# Searching crystals that contain oxygen for a target longitudinal speed of sound

Which of these 9 crystals that contain oxygen reaches a longitudinal speed of sound of 6.400 km/s, to within 0.200 km/s? To find out, we run WC calculations in GPAW, one crystal after another.

For every candidate the mean atomic mass is known in advance, as shown here.

```
candidate,structure,mean atomic mass (u)
SrGe2PbO6,Fm-3m,53.61
CdO,rock salt,64.20
BaO,rock salt,76.66
ZrSiO4,F-43m,30.55
BaGe2PbO6,Fm-3m,58.58
TiSiO4,F-43m,23.32
KTaO3,cubic perovskite,53.61
ZnO,rock salt,40.69
MgTiO3,cubic perovskite,24.03
```

The search draws on a trend seen in earlier results for crystals that contain oxygen: a higher mean atomic mass mostly comes with a lower longitudinal speed of sound. Our first calculation is for BaO, with a result of 4.659 km/s. Too low, so we pick a candidate with a lower mean atomic mass. SrGe2PbO6 has 53.61 u and gives 6.630 km/s. A straight line through the last two results puts the target at a mean atomic mass of about 56.30 u. Of the candidates left, BaGe2PbO6 comes nearest with 58.58 u, and it gives 6.290 km/s. This is the crystal we were looking for, and the search ends here.